For GaSb (zinc blende), where does the band gap hit 0.86 eV, to within 0.01 eV, as we vary the volume per atom? We find out with HSE06 in the unnamed plane-wave code. What we have to work with is a fixed set of settings, namely 27.674, 28.53, 28.576, 28.625, 29.479, 30.38 and 30.381 Å³.

First we try 28.53 Å³. That gives 0.91 eV. We're too high, and we need a second point to see the trend, so we run at 28.576 Å³. The result is 0.90 eV.

The linear estimate from the last two runs is about 28.760 Å³. We take 28.625 Å³, as close as we can get, which gives 0.84 eV. What we end up with is a target, 0.86 eV, caught between 28.576 Å³ and 28.625 Å³, two adjacent settings whose results both miss it by more than the tolerance. Of the two, 28.625 Å³ comes closer, giving 0.84 eV, and a linear estimate between them places the target at about 28.609 Å³.